The question is which biaxial strain in the (001) plane brings the density of Al8CoNi7 (Pmmm) to 5.922 g/cm³, within 0.004 g/cm³. It is answered with PBE in VASP 6.6.1. Values are available at -1, -0.5, 0, +0.5 and +1 %. Other settings have no entries.

First run: at 0 %, 5.906 g/cm³.

The current value is too low. The next setting is -1 %, because stretching a crystal usually lowers its density. The result is 5.940 g/cm³.

A linear estimate places the target at about -0.47 %. So the next run is at -0.5 %, which gives 5.924 g/cm³.

This is close enough to 5.922 g/cm³. The search is complete.